This section describes a search among 11 films with (010) faces that contain phosphorus for one whose work function equals 3.910 eV, within 0.030 eV. Each candidate is calculated individually with PBEsol in the unnamed code.

For all candidates, the mean nearest-neighbour distance has already been calculated. The values are collected below.

| candidate | crystal structure | film | mean nearest-neighbour distance (Å) |
|---|---|---|---|
| TaWMoP3(010) | Amm2 | 8.1 Å | 2.43 |
| ZnP2(010) | Pna2_1 | 10.2 Å | 2.23 |
| TaNbAsP(010) | Imm2 | 8.5 Å | 2.51 |
| La5As4P(010) | Immm | 6.1 Å | 2.93 |
| Hf3P2(010) | Pnma | 5.3 Å | 2.57 |
| MnCoP(010) | Pnma | 5.1 Å | 2.21 |
| TaAsP(010) | C2/m | 6.7 Å | 2.42 |
| Ta2Mo2AsP3(010) | Cm | 6.6 Å | 2.43 |
| Ni2AsP(010) | C2/m | 7.0 Å | 2.21 |
| TaNbP2(010) | Pc | 4.7 Å | 2.48 |
| Mn2CoNiP2(010) | P2_1/m | 5.1 Å | 2.22 |

Previous calculations on films with (010) faces that contain phosphorus show a tendency for the work function to be smaller when the mean nearest-neighbour distance is larger. This tendency informs the choice of the next candidate. The first candidate is Mn2CoNiP2(010), whose work function comes out as 4.674 eV. Being above the target, this result points to a crystal with a larger mean nearest-neighbour distance. Hf3P2(010), whose mean nearest-neighbour distance is 2.57 Å, gives 3.921 eV. This crystal meets the criterion, and no further candidates need to be examined.